A crystal with a chosen effective hole mass among crystals of space group P4mm

Which of 9 crystals of space group P4mm has an effective hole mass of 0.51 mₑ, within 0.02 mₑ? The effective hole mass was calculated with r2SCAN in GPAW 26.7.0, one candidate at a time. The geometries used here come from an earlier relaxation with PBE, not with the method that produced the tabulated values.

The minimum direct gap of each candidate is known from earlier calculations and listed below.

```
candidate   minimum direct gap (eV)
ZrHfPb2O6                      3.04
CsTlHBr                        2.14
TiPbSO2                        1.70
ZrSnPb2O6                      2.97
Mg2ZnCdS4                      1.84
Mg2ZnCdSe4                     1.00
ZrTiPb2O6                      2.79
BaSrTi2O6                      2.80
Mg2ZnCdO4                      2.33
```

For crystals of space group P4mm, previous calculations suggest a simple rule: where the minimum direct gap is larger, the effective hole mass is mostly larger. The next candidate is picked accordingly.

1. The first candidate is Mg2ZnCdSe4, whose effective hole mass comes out at 0.45 mₑ.
2. Below the target, so the search turns to a larger minimum direct gap. For TiPbSO2, with a minimum direct gap of 1.70 eV, the result is 0.52 mₑ.

This crystal is the one we were looking for, so the search stops here.